Adjusting number of layers to obtain a given effective hole mass for GeSe (Pnma)

Using VASP 6.6.1 with r2SCAN+rVV10, I determine at which number of layers the effective hole mass of GeSe (Pnma) is 0.32 mₑ, to within 0.01 mₑ. I took the crystal structures from a previous relaxation with rVV10. I can run the calculations only at the following settings: 1, 2, 3 and 4 layers.

At 1 layer, the first calculation yields 0.23 mₑ.

I began at the extreme setting of the range. That result fell short of the target, which leaves only the settings on one side. With 2 layers I get 0.26 mₑ.

Moving in the same direction, I run next at 3 layers and obtain 0.30 mₑ.

The last change was correct in direction but insufficient. The run at 4 layers gives 0.32 mₑ.

That meets the target of 0.32 mₑ within the tolerance, and the search ends after four runs.